## Tuning the mean nearest-neighbour distance of TiRuSi (Pnma) by thickness of a film with (001) faces

At which thickness of a film with (001) faces does the mean nearest-neighbour distance of TiRuSi (Pnma) come to 2.463 Å, within 0.002 Å? Calculations with PBE in VASP answer this. Runs are available only at the following settings: 3.6, 7.2, 10.9 and 14.5 Å.

The first calculation is done at 7.2 Å and comes out at 2.431 Å. That is too low. One run does not show which way to go, so a second run follows at 3.6 Å. It gives 2.426 Å. Since the result moved away from the target, the next run is made at 10.9 Å, on the opposite side. It yields 2.449 Å. The last step went the right way but not far enough, so the next run goes further, to 14.5 Å. It gives 2.463 Å. That falls within the tolerance, which completes the search in four runs.